**A worked search: the Debye temperature of crystals that contain gallium**

Which of 10 crystals that contain gallium had a Debye temperature of 296.01 K, within 10.00 K? To find out, we calculated the Debye temperature of one candidate at a time, using MACE-MPA-0 in MACE 0.3.16.

Before starting, we collected the volume per atom of every candidate from earlier calculations, as shown in the following table.

```
candidate	volume per atom (Å³)
GaB6As (C2)	10.8
MnGaCo2 (Heusler)	11.8
GaCo (CsCl type)	12.0
AlGaFe2Co4 (P4/nmm)	11.8
Ga12Co3Ir (Amm2)	16.2
Ga6Sb5As (Cm)	28.8
LaYGa2O6 (P4/mmm)	11.7
NaGa2AgTe4 (I-4)	33.6
Ga3In3As4P2 (C222)	25.7
GaIr3 (Cu3Au type)	14.6
```

We used a trend seen in earlier results for crystals that contain gallium: those with a larger volume per atom mostly had a lower Debye temperature. This guided which candidate we picked.

The first candidate was GaB6As, and its Debye temperature came out as 434.18 K. The result was above the target. We therefore picked Ga12Co3Ir, with a larger volume per atom of 16.2 Å³, and got 337.99 K. The last value was too high, so we looked for a larger volume per atom. With 25.7 Å³, Ga3In3As4P2 fit, and it gave 265.32 K. After three runs, the search ended without finding the crystal. The results, together with the rule we followed, put its volume per atom between 16.2 Å³ and 25.7 Å³. None of the remaining candidates lay in that window. The nearest value we obtained was 265.32 K, for Ga3In3As4P2.